Objective: the share of Ga replaced by Al at which Ga2O3 (C2/m) has a mean nearest-neighbour distance of 1.870 Å, to within 0.004 Å. Method: AM05 as implemented in SIESTA. Calculations are available only at the following settings: 0, 25, 50, 75 and 100 %.

At 0 %, the initial calculation yields 1.881 Å. An extreme setting was tried first. Its result was too high, which leaves only the settings on one side of it. Of these, 50 % is run next and gives 1.819 Å. The target lies between the results at 0 % and 50 %. So the next run is at 25 %, between them. It gives 1.868 Å. The target is met at 25 % with 1.868 Å, after three runs in total. Interpolating between the calculated points, 1.870 Å is reached at about 21.2 %.